### Pressure required for a target mean nearest-neighbour distance in Ti (P6/mmm)

For Ti (P6/mmm), the pressure is sought at which the mean nearest-neighbour distance equals 2.7309 Å to within 0.0040 Å. The runs are done with vdW-DF in SIESTA 5.4.2. The available settings are limited to 0, 3, 6 and 12 GPa.

The search starts at 12 GPa, which gives 2.6483 Å.
It is known that pressure usually brings the atoms closer together. The value so far being too low, 3 GPa was chosen next and gave 2.7076 Å.
A linear estimate from the last two results puts the target near -0.5 GPa. The closest setting is 0 GPa, which gives 2.7300 Å.
This lies within the tolerance of the target, so the search ends.